### The strain along [001] under uniaxial stress at which ZrNF (half-Heusler) attains a given volume per atom

To determine the strain along [001] under uniaxial stress at which ZrNF (half-Heusler) attains a volume per atom of 11.48 Å³, within 0.01 Å³, a series of PBEsol calculations was carried out in VASP. Only the settings -1, -0.5, 0, +0.5 and +1 % can be examined, as the runs are restricted to these values.

At −1 %, the initial run yields 11.33 Å³.

It is known that stretching a crystal usually gives it more volume. As the result so far was too low, the search continued with 0 %, yielding 11.40 Å³.

A straight line through the last two results reaches the target at about +1.14 %. The nearest available setting is +1 %, which gives 11.48 Å³.

This is close enough to the target of 11.48 Å³, and the search ended after three runs.